We look for the biaxial strain in its plane that brings the band gap of GeSn2Se6 (single layer) to 0.468 eV, with a tolerance of 0.004 eV. Each run uses PBEsol in GPAW with local orbitals. A separate r2SCAN relaxation fixed the crystal structures before this step. Only the settings -1, -0.5, 0, +0.5 and +1 % are available for runs.

The first run, at 0 %, gives 0.447 eV. That is too low, and one run does not show which way to go, so the second run uses +1 %. It gives 0.490 eV. A straight line through the last two runs reaches the target at about +0.49 %. The nearest available setting is +0.5 %, which gives 0.469 eV. With this result the search is complete.